Using the unnamed code with PBE+D3(BJ), runs at several settings were made to find the biaxial strain in the (100) plane at which the volume per atom of ZrPtS4 (P2/m) is 19.4 Å³, within 0.1 Å³. Only the settings -4.5, -3, -1.5 and 0 % were available for the runs.

Starting at 0 %, the calculation returns 19.7 Å³. Physics gives a clear hint here: stretching a crystal usually gives it more volume. With the value too high, the next setting to try was -1.5 %, and it produced 19.4 Å³. This meets the target of 19.4 Å³ within the tolerance, which brought the search to an end.